Here 15 crystals of three elements are searched for a band gap of 1.862 eV, within 0.200 eV, with one candidate at a time calculated by SCAN in VASP. Prior to the calculations, PBEsol was used to relax the crystal structures.

For every candidate the mean atomic mass is already known, as listed below.

| candidate | mean atomic mass (u) |
|---|---|
| La4SbAs3 (Pm-3m) | 112.8 |
| AlInP2 (Pmn2_1) | 50.9 |
| ZrWN2 (R-3m) | 75.8 |
| MgGeO3 (Cm) | 29.0 |
| HfTiO4 (P2/c) | 48.4 |
| Al3SbAs2 (P3m1) | 58.8 |
| Mg4ZnO5 (C2/m) | 24.3 |
| Zn2SeS (R3m) | 60.4 |
| Mn2Ni5Pt (Pmmm) | 74.8 |
| Zr2CN (Fmmm) | 52.1 |
| Zr3Hf3O2 (P321) | 105.1 |
| Sr2TiO4 (I4/mmm) | 41.0 |
| TiGeO4 (P6_3mc) | 30.7 |
| Ba3In2O6 (I4/mmm) | 67.1 |
| Cd2P3I (C2/c) | 74.1 |

Among crystals of three elements, a higher mean atomic mass has mostly gone with a smaller band gap in earlier results, and this guides the search.

Calculated first, Cd2P3I gives 1.466 eV. With the result below the target, Ba3In2O6 is chosen for its lower mean atomic mass of 67.1 u. It gives 1.299 eV. With Ba3In2O6, the result moved further from the target, against the guide, so the mean atomic mass alone does not settle the matter. The search goes on. Next, because the value is too low, comes Al3SbAs2, whose mean atomic mass of 58.8 u is lower. Its result is 0.973 eV. Contrary to the rule of thumb, Al3SbAs2 moved the result away from the target. The mean atomic mass therefore does not decide everything, and the search continues. Since the result is too low, the next candidate has a lower mean atomic mass. This is HfTiO4, at 48.4 u, and it gives 3.301 eV. On a straight line through the two latest results, the target lies near a mean atomic mass of 54.8 u. Among the remaining candidates, Zr2CN (52.1 u) is closest and yields 0.000 eV. Next, because the value is too low, comes AlInP2, whose mean atomic mass of 50.9 u is lower. Its result is 1.861 eV. Since this is within the tolerance of the target value, this crystal is the one that was looked for, found after six runs.